We look for the pressure that brings the volume per atom of In7Cu2Ag2Au (P2) to 19.145 Å³, within 0.070 Å³, using r2SCAN calculations in VASP. We can compute the crystal only at 0, 2, 4 and 6 GPa.

A first calculation at 0 GPa yields 20.543 Å³. So far the result is too high, and physics points the way: pressure lowers the volume per atom. The search therefore tries 2 GPa and obtains 20.010 Å³. A linear estimate from the last two results points to about 5.2 GPa. We run the closest setting, 6 GPa, and get 19.148 Å³. The value falls inside the tolerance around the target, which ends the search after three runs.